Setting the band gap of BN (P6_3/mmc) by adjusting the strain along [1-100] under uniaxial stress

The question is at which strain along [1-100] under uniaxial stress the band gap of BN (P6_3/mmc) reaches 3.367 eV, within 0.010 eV. I answered it with calculations using LDA in GPAW 26.7.0. Settings other than 0, +1.2, +2.4 and +3.6 % could not be run, so only those values are covered.

The first run, at 0 %, gives 3.391 eV. With the first run at the end of the range already too high, the search could only move one way. Running +2.4 % gave 3.292 eV. The target lies between the results at 0 % and +2.4 %, so the next run is at +1.2 %, in between. It gives 3.340 eV. Since 0 % and +1.2 % are adjacent settings and their results straddle 3.367 eV without either landing within tolerance, there is nothing more to try. The nearest is 0 %, giving 3.391 eV. Drawing a straight line between the two gives about +0.6 %.